In this example we search 13 crystals of three elements for one with a Debye temperature of 670 K, within 20 K. Each candidate's Debye temperature is calculated in turn with PBEsol in the unnamed code. The table below lists the mean atomic mass of each candidate, which is already known.

\begin{tabular}{lrr}
\hline
candidate & structure & mean atomic mass (u) \\
\hline
CsLuS2 & R-3m & 93.0 \\
LiAsSe2 & C2/m & 60.0 \\
NbVN2 & P3m1 & 43.0 \\
NbWC & R3m & 96.3 \\
LuPtBi & half-Heusler & 193.0 \\
Zn5CdTe6 & P31m & 100.4 \\
Ga6SbAs5 & P3m1 & 76.2 \\
Ti2GaCu & P4/mmm & 57.3 \\
TaBO4 & I4\_1/amd & 42.6 \\
Zn2CdO3 & P6\_3mc & 48.5 \\
NbVO4 & I4\_1md & 34.6 \\
Ta2VN3 & Amm2 & 75.8 \\
ZnAu2O4 & I4\_1/amd & 74.8 \\
\hline
\end{tabular}

In earlier results for crystals of three elements, the mean atomic mass and the Debye temperature mostly move in opposite directions, with a higher mean atomic mass going with a lower Debye temperature. This tells us which candidate to pick.

The first candidate is Ga6SbAs5. Its Debye temperature comes out as 309 K. That is too low, so we pick a crystal with a lower mean atomic mass: NbVO4, whose mean atomic mass is 34.6 u. It gives 665 K. This is close enough, so this crystal is our answer after two runs.